Of 15 crystals that contain cadmium, one with a formation energy of -0.53 eV/atom, within 0.06 eV/atom, is sought. Each candidate is calculated in turn with LDA in VASP.

Values of mean nearest-neighbour distance from earlier calculations are as follows.

```
candidate       structure  mean nearest-neighbour distance (Å)
CdAgSb       half-Heusler                                2.809
AlCdS2Cl             P2/m                                2.417
ZnCdNi4O8           F-43m                                1.933
CsCd4P3              R-3m                                2.687
Cd2SnTeSe2         I4/mmm                                2.777
Mg3CdSe3S             R3m                                2.490
Zn5Cd3S8               Pm                                2.331
MgZnCd4S6              Pm                                2.413
ZnCdTe2               R3m                                2.649
Zn5CdHg2Se8            Pm                                2.452
CdPbS2               P3m1                                2.567
BaVCdO4              I4mm                                2.054
Zn4CdGeO6              R3                                1.936
InCdS2Cl             P2/m                                2.533
CdCu2O4            I4_1/a                                1.892
```

In earlier results for crystals that contain cadmium, the formation energy is mostly higher where the mean nearest-neighbour distance is larger. This is used to select among the candidates. Run 1, ZnCdNi4O8: -1.20 eV/atom. Too low, so a crystal with a larger mean nearest-neighbour distance is next: Zn5Cd3S8, with mean nearest-neighbour distance 2.331 Å. It gives -0.79 eV/atom. The linear estimate for the mean nearest-neighbour distance is about 2.583 Å, and of the remaining candidates CdPbS2 comes nearest, with 2.567 Å. It gives -0.48 eV/atom. This meets the target of -0.53 eV/atom, so the search ends with this crystal.